The target is a minimum direct gap of 2.386 eV, with a tolerance of 0.100 eV, among 13 crystals that contain aluminium. Each candidate is calculated separately with PW91 in GPAW. Before these calculations, the structures had been relaxed with PBEsol.

Every candidate has a known mean atomic mass, shown in the following table.

| candidate | structure | mean atomic mass (u) |
|---|---|---|
| SrLaAlO4 | I4mm | 45 |
| Al2CuAgCl8 | P-4 | 42 |
| AlGa4As5 | I-4 | 68 |
| Al5GaN6 | P3m1 | 24 |
| AlGa7As8 | P3m1 | 70 |
| ScAlN2 | R-3m | 25 |
| AlIn2Sb2P | Cm | 89 |
| AlIn2N3 | Imm2 | 50 |
| Al3PN2 | Cmc2_1 | 23 |
| YAlSe3 | Imma | 71 |
| RbAlO2 | Fd-3m | 36 |
| Al4SbAsP2 | Pmm2 | 46 |
| AlGa4N5 | I-4 | 38 |

In earlier results for crystals that contain aluminium, the mean atomic mass and the minimum direct gap mostly move in opposite directions. A higher mean atomic mass therefore points to a smaller minimum direct gap, and that guides the choice.

Starting with AlGa7As8, the calculated minimum direct gap is 0.581 eV.

That is too low, so the next pick has a lower mean atomic mass: AlGa4N5, with 38 u. It gives 2.337 eV.

That matches the target within the tolerance, so the search stops with this crystal.